For HfTiN2 (Pmmn), the biaxial strain in the (001) plane was sought at which the volume per atom equalled 10.212 Å³ to within 0.020 Å³. The volume per atom was calculated with PET-OMAD-S using UPET 0.3.1. No settings other than -1.5, -0.75, 0, +0.75 and +1.5 % could be used for the runs.

The initial setting was 0 %, for which 10.419 Å³ was obtained. The current value was too high, and because stretching a crystal usually gives it more volume, the search turned to the side this implied. At -0.75 % the result was 10.318 Å³. The last two results, joined by a straight line, pointed to roughly -1.54 %. Since -1.5 % was the nearest available setting, the run was made there, giving 10.218 Å³. As this was within the tolerance, the search stopped at that point.